For FeSb2S4 (Pnma), the question is which biaxial strain in the (001) plane brings the density to 4.859 g/cm³, within 0.010 g/cm³. Runs with r2SCAN in VASP settle it. We are restricted to the settings -2.4, -1.2, 0, +1.2 and +2.4 %, since these are the only ones for which calculations can be run.

At -1.2 %, the starting point, the result is 5.052 g/cm³.

The value so far is too high. Since stretching a crystal usually lowers its density, the next setting lies on the side that corrects this, and it is 0 %. It gives 4.982 g/cm³.

The last two runs, joined by a straight line, point to roughly +2.1 %. At +2.4 %, the nearest available setting, the result is 4.854 g/cm³.

This is close enough to the target, and no further run is needed.